Log: in-plane stress of Zn2GeSnO6 (R3) as a function of biaxial strain in the (0001) plane

Using SevenNet-l3i5 in SevenNet 0.13.0, I vary the biaxial strain in the (0001) plane until the in-plane stress of Zn2GeSnO6 (R3) is −5.456 GPa to within 0.600 GPa. The settings open to me are -1.5, -0.75, +0.75 and +1.5 %, and nothing else.

The first run, at +0.75 %, gives 2.701 GPa. The current value is too high, and more stretching needs more tensile stress. That points me to −0.75 %, which came out at −2.806 GPa.

Drawing a straight line through the last two points puts the target near −1.47 %. At −1.5 %, the nearest available, the result is −5.719 GPa. That matches −5.456 GPa within tolerance. Done.